Calculations with PBEsol in VASP are made, candidate by candidate, to find which of 11 crystals of space group P4/nmm reaches a mean nearest-neighbour distance of 3.1760 Å within 0.0200 Å. The table below lists the known mean atomic mass of each candidate.

| candidate | mean atomic mass (u) |
|---|---|
| HfSiTe | 111.4 |
| LaYN2 | 64.0 |
| CrWAsO | 81.7 |
| CrWS6 | 53.5 |
| VNiPd | 72.0 |
| PdRuGe | 93.4 |
| CaCd3Ge | 90.0 |
| NaMgP | 26.1 |
| SmBiTe | 162.3 |
| ZrHfN2 | 74.4 |
| LaNiPS | 65.2 |

Earlier results for crystals of space group P4/nmm show that those with a higher mean atomic mass mostly have a larger mean nearest-neighbour distance. For crystals of space group P4/nmm, this is used to guide the choice.

1. The mean nearest-neighbour distance of HfSiTe, taken first, comes out as 2.7440 Å.
2. With the result too low, SmBiTe is calculated next, as its mean atomic mass of 162.3 u is higher. The value obtained is 3.1670 Å.

This result is close enough to 3.1760 Å, and the crystal is taken as the one sought. In total, two runs were made.